The task is to find, among 14 crystals that contain silicon, one whose effective electron mass equals 0.489 mₑ within 0.030 mₑ. Calculations with PBEsol in VASP are done one candidate at a time. Earlier calculations give the band gap for every candidate. The following table lists them.

| candidate | structure | band gap (eV) |
|---|---|---|
| CaAu2SiS4 | I222 | 0.91 |
| Li2SiO3 | Cmc2_1 | 5.15 |
| Y2SiSnO7 | Cm | 3.70 |
| Y6ZnSiN8 | Pm | 1.25 |
| Hf4Ni4Si3Pb | P-43m | 0.56 |
| SrSi2PbO6 | P4/mmm | 1.77 |
| ZrHf5Si2O16 | I-4m2 | 3.99 |
| ZrSiGePbO8 | I-4 | 1.40 |
| ZnSi2SnO7 | C2 | 3.03 |
| Zr2Si3GeO12 | P2 | 4.26 |
| HfSi4Ge3O16 | P1 | 4.43 |
| Mg2SiGeO6 | C2/m | 3.62 |
| Mg4Zr2SiGeN8 | P1 | 2.64 |
| MgZnSi2O6 | I222 | 3.93 |

The choice is guided by a trend. For crystals that contain silicon, those with a larger band gap mostly show a larger effective electron mass.

The search starts with ZnSi2SnO7, which gives 0.378 mₑ. The value is too low. A larger band gap is called for, so Mg2SiGeO6 comes next (3.62 eV). The result is 0.351 mₑ. This result for Mg2SiGeO6 runs against the rule of thumb. Other factors besides the band gap play a part. The search proceeds. As the result falls short of the target, the next candidate should have a larger band gap. ZrHf5Si2O16, at 3.99 eV, is chosen and yields 1.984 mₑ. A straight line through the last two results puts the target at a band gap of about 3.65 eV. Of the remaining candidates, Y2SiSnO7 comes nearest, at 3.70 eV. It gives 0.510 mₑ. The result matches the target of 0.489 mₑ. This crystal is the one sought.